# Searching crystals that contain bismuth for a wanted Young's modulus

We search 11 crystals that contain bismuth for a Young's modulus of 41 GPa, within 4 GPa, calculating one candidate after another with PBE as implemented in VASP.

For reference, the following table lists the formation energy of each candidate, taken from earlier calculations.

```
candidate,structure,formation energy (eV/atom)
RbLi6BiO6,R-3m,-1.709
Sr6BiAsN2,Fm-3m,-0.867
K2NbBiO6,Fm-3m,-1.818
TaBi2SbO8,Immm,-1.667
Bi2TeO2,I4/mmm,-0.901
DyPtBi,half-Heusler,-0.943
BiSb,R3m,-0.009
NaZr2BiO6,C2/m,-2.523
NaLaBiI,P4/mmm,-1.086
Na6BiSbO8,P2,-1.527
La4BiSb,I4mm,-0.833
```

Earlier results for crystals that contain bismuth show that those with a higher formation energy mostly have a lower Young's modulus, which helps guide the choice here.

1. We begin with La4BiSb, whose Young's modulus comes out as 70 GPa.
2. Too high, so a higher formation energy is called for. The next choice is BiSb, at -0.009 eV/atom, and it yields 44 GPa.

That makes it the crystal the search was after, and it ends after two runs.